Selecting the pressure for a given volume per atom in ZrSnSe4 (P-4m2)

The aim is to determine the pressure at which the volume per atom of ZrSnSe4 (P-4m2) reaches 23.8 Å³ to within 0.1 Å³. The question is addressed through calculations with PET-OMAD-S in UPET. Runs were possible at 0, 1, 2, 3 and 4 GPa only, and the discussion below is confined to these settings.

At 0 GPa, the initial calculation yields a value of 24.5 Å³.

At 2 GPa, the calculation gives 23.8 Å³. This setting was selected because the preceding value was too high and because pressure lowers the volume per atom. The target is reached at 2 GPa, with a value of 23.8 Å³, after two runs.